Tuning the lattice parameter a of W2Se3S (P-3m1) by pressure

The aim is to find the pressure at which the lattice parameter a of W2Se3S (P-3m1) reaches 3.2398 Å, within 0.0008 Å. This is determined from PBE+D3(BJ) calculations in GPAW. Results can be obtained for 0, 0.5, 1 and 1.5 GPa, and for no setting in between or beyond.

The initial run is at 0 GPa. It gives 3.2449 Å. So far the result is too high. It is known that pressure usually shortens the lattice parameters. This points to 1 GPa as the next setting, and it gives 3.2346 Å. The last two runs define a straight line that meets the target at about 0.50 GPa. Running at the nearest available setting, 0.5 GPa, gives 3.2396 Å. This meets the target within the tolerance. The search ends after three runs.